The target is a band gap of 2.10 eV for Ba3ZrTi2O9 (P4mm), with a tolerance of 0.01 eV. Runs with r2SCAN in VASP 6.6.1 are made at different values of the biaxial strain in the (001) plane until it is met. All calculations start from structures that had been relaxed with PBEsol. No settings other than 0, +0.75, +1.5 and +2.25 % can be run.

At +2.25 %, the first calculation gives 2.06 eV. The first run used an extreme setting, and its value was too low. Only settings on one side therefore remain. The next run uses +0.75 %. It gives 2.15 eV.

Fitting a straight line through the last two runs suggests about +1.58 %. At +1.5 %, the nearest available setting, the value is 2.11 eV. With this value the target is reached within the tolerance. The search is complete.